Goal: the share of Se replaced by S where ZnSe (zinc blende)'s transverse speed of sound comes to 2.553 km/s, within 0.030 km/s. Calculations are done with PBEsol in VASP 6.6.1. Runs are possible only at 0, 25, 50, 75 and 100 %.

At 0 %, the first run gives 2.331 km/s.

The first value was too low, and it came from an end setting. Only one direction is open. The next run uses 50 % and gives 2.552 km/s. The result is close enough to 2.553 km/s. The search ends after two runs.